Search over share of Co replaced by Rh for a target lattice parameter a of Al2CoRu (P4/mmm)

Wanted is the share of Co replaced by Rh at which the lattice parameter a of Al2CoRu (P4/mmm) comes to 4.200 Å, give or take 0.004 Å. The answer comes from calculations with AM05 in VASP. Results can be obtained at 0, 33.3, 66.7 and 100 % only.

The search begins at 33.3 %, which gives 4.148 Å. The result is too low, and one run cannot show the direction. So the next run is at 0 %, which gives 4.117 Å. A straight line through the last two runs reaches the target near 89 %. The nearest available setting is 100 %, which gives 4.202 Å. This matches the target of 4.200 Å within the tolerance. The search stops here.